Screening crystals of space group C2/m for a target value of shear modulus

We seek, among 9 crystals of space group C2/m, a crystal with a shear modulus of 24 GPa to within 1 GPa. Each candidate is calculated in turn with PET-OMat-S+D3(BJ), using UPET 0.3.1.

Earlier calculations provide the volume per atom for every candidate, as collected below.

| candidate | volume per atom (Å³) |
|---|---|
| NbBiI8 | 38.95 |
| GaInSe2 | 25.18 |
| TiSn2S6 | 21.29 |
| GeSn2Se6 | 24.26 |
| NbBiBr8 | 32.51 |
| In2IBr | 33.69 |
| NbBiCl8 | 28.42 |
| Ag2BiAsS4 | 19.91 |
| Sc6Te7Se2 | 27.68 |

Earlier results for crystals of space group C2/m show that those with a larger volume per atom mostly have a lower shear modulus. This guides the choice among the candidates.

We begin with Sc6Te7Se2, for which the calculation gives 21 GPa. Being too low, this points towards a smaller volume per atom. The candidate GaInSe2, with a volume per atom of 25.18 Å³, gives 15 GPa. Contrary to the rule of thumb, GaInSe2 takes the result further from the target, which shows that the volume per atom is not the only factor at work. We continue the search all the same. To raise the result, a crystal with a smaller volume per atom is chosen, namely Ag2BiAsS4 at 19.91 Å³, and it yields 24 GPa. This meets the target 24 GPa within the tolerance, and the search among the crystals concludes after three runs.